We searched 8 crystals that contain aluminium for a formation energy of -3.11 eV/atom (tolerance 0.01 eV/atom), calculating one candidate after another with r2SCAN in VASP 6.6.1. For each candidate, the mean nearest-neighbour distance from earlier calculations is as follows:

| candidate | structure | mean nearest-neighbour distance (Å) |
|---|---|---|
| AlIn4As3P2 | Cm | 2.52 |
| Al3Cu2Ag | P2/m | 2.61 |
| Al3Cu2Pt | Fmm2 | 2.44 |
| SrAl2B2O7 | R32 | 1.55 |
| AlB3As2N2 | P3m1 | 1.77 |
| AlGaIn2SbAs3 | Pmm2 | 2.55 |
| Al6Cu2Ir | P2/m | 2.50 |
| AlInAu2Sb4 | P222 | 2.83 |

For crystals that contain aluminium, earlier results show that a larger mean nearest-neighbour distance mostly goes with a higher formation energy. The choice of candidate follows this.

The search starts with AlIn4As3P2, giving -0.43 eV/atom. The value is too high, so the next candidate, SrAl2B2O7, has a smaller mean nearest-neighbour distance (1.55 Å). It yields -3.11 eV/atom. This crystal matches the target of -3.11 eV/atom, and the search stops.